Calculations with PBEsol in VASP 6.6.1 are used to find at which strain along [001] under uniaxial stress the uniaxial stress of Al4CoNi2Cu (Pmmm) equals 0.7 GPa, within 0.2 GPa. Calculations are available only at -1.5, -0.75, +0.75 and +1.5 %.

The search begins at -1.5 %, which gives -1.8 GPa. The value found up to this point is too low. More stretching needs more tensile stress, so the search moves to -0.75 %, where the result is -0.9 GPa. A linear estimate from the two latest runs gives about +0.58 %. Running at +0.75 %, the closest available setting, yields 0.8 GPa. The result is within the tolerance, and with that the search is complete after three runs.